Finding the biaxial strain in the (10-10) plane at which CdSe (wurtzite) reaches a given strain normal to the plane

This search looked for the biaxial strain in the (10-10) plane that brought the strain normal to the plane of CdSe (wurtzite) to 2.08 %, with a tolerance of 0.20 %, using HSE06 in the unnamed code. The workflow allowed runs at -2, -1, +1 and +2 % and at no other settings.

At +2 %, the first run gave -2.06 %. The run left the value too low. As a crystal that is stretched in a plane usually gets thinner across it, the setting was moved to -1 %, and the result was 1.06 %. A straight line through the last two runs reached the target at about -2.0 %. The nearest setting available was -2 %, which gave 2.15 %. This met the target: at -2 % the value was 2.15 %, after three runs in total.